Adjusting the biaxial strain in the (001) plane to reach a target strain normal to the plane in Sn4PbSe5 (I4/mmm)

At which biaxial strain in the (001) plane does the strain normal to the plane of Sn4PbSe5 (I4/mmm) reach 0.223 %, within 0.040 %? To answer this I ran calculations with PET-MAD-S 1.6 in UPET. As it stands, we can compute results at -1.6, -0.8, +0.8 and +1.6 % and at no other settings.

A first run at +0.8 % gave a value of -0.216 %. With the result too low, I relied on the fact that a crystal that is stretched in a plane usually gets thinner across it. That points towards -1.6 %, which gave 0.430 %.

A linear estimate based on the last two runs gives about -0.83 %, so I took the nearest available setting, -0.8 %. It gave 0.215 %. As this is within the tolerance, no further runs were needed. The search took three runs in total.

For completeness, the table below gives every run, in the order in which it was carried out.

\begin{tabular}{lr}
\hline
strain (\%) & normal strain (\%) \\
\hline
0.8 & -0.216 \\
-1.6 & 0.430 \\
-0.8 & 0.215 \\
\hline
\end{tabular}